### Finding the biaxial strain in the (010) plane at which Zn4TeSeS2 (Pmm2) reaches a given mean nearest-neighbour distance

At what biaxial strain in the (010) plane does the mean nearest-neighbour distance of Zn4TeSeS2 (Pmm2) reach 2.4249 Å, to within 0.0020 Å? We answer this with calculations using TPSS in VASP. In this exercise the calculations can be carried out only at the settings -3, -2, -1 and 0 %, so the answer must be chosen from among these values.

Starting at -3 %, we find 2.3893 Å.

At this stage the value is too low. It is known that stretching a crystal usually moves its atoms apart, and so the setting -1 % should bring the value closer to the target. The run gives 2.4116 Å.

The straight line through the two latest runs meets the target at about +0.2 %. Taking the nearest available setting, 0 %, we find 2.4238 Å.

The result lies within the tolerance, and the search for 2.4249 Å is complete after three runs.